For NbSnPbC (P3m1), we seek the pressure at which the density equals 8.59 g/cm³ within 0.01 g/cm³, using PET-MAD-S 1.6 calculations in UPET 0.3.1. For reference, the available settings are 0, 1, 2 and 3 GPa, and no others.

We begin at 0 GPa, which gives 8.48 g/cm³. It is known that pressure raises the density. With the current value too low, the next setting to try is 1 GPa, which yields 8.59 g/cm³. The value is now close enough to 8.59 g/cm³, and the search ends after two runs.